Which biaxial strain in the (0001) plane gives SiO2 (P3_121) the volume per atom I want

This page records a search for the biaxial strain in the (0001) plane that brings the volume per atom of SiO2 (P3_121) to 13.713 Å³ (tolerance 0.050 Å³), using PBE in Quantum ESPRESSO 7.5. Runs are possible at 0, +1.5, +3 and +4.5 % and at no other settings.

First run: +3 %, result 14.129 Å³. The result so far is too high. Since stretching a crystal usually gives it more volume, I moved to 0 %, which gives 13.372 Å³. Drawing a straight line through the last two results puts the target near +1.4 %. So next is +1.5 %, giving 13.734 Å³. That is within the tolerance, so the search ends here.